## Matching an elastic constant C13 specification within crystals of space group P4/mmm

To find which of 10 crystals of space group P4/mmm reaches an elastic constant C13 of 26 GPa (within 5 GPa), candidates were run one by one with LDA in CP2K.

Known values of the formation energy, from earlier calculations, are as follows.

```
candidate	formation energy (eV/atom)
ZnSnTeSe	-0.2381
GaInS2	-0.5520
GeSnTe2	-0.1216
ScGaN2	-1.2897
SnPb3Te3Se	-0.3588
CdSnTeSe	-0.3183
GeSnTeSe	-0.1817
GaInSe2	-0.4248
ScAlN2	-1.8559
ScInN2	-1.1372
```

For crystals of space group P4/mmm, earlier results link a higher formation energy to a lower elastic constant C13 in most cases. The choice of candidates follows that trend.

ScInN2 was calculated first and gives 136 GPa. Next, GeSnTe2, picked for its higher formation energy of −0.1216 eV/atom because the last value was too high. It returns 0 GPa. Linear estimate from the last two results: a formation energy of about −0.3158 eV/atom. The closest candidate left is CdSnTeSe, at −0.3183 eV/atom, which yields 26 GPa. That matches the target of 26 GPa, and the search ends after three runs.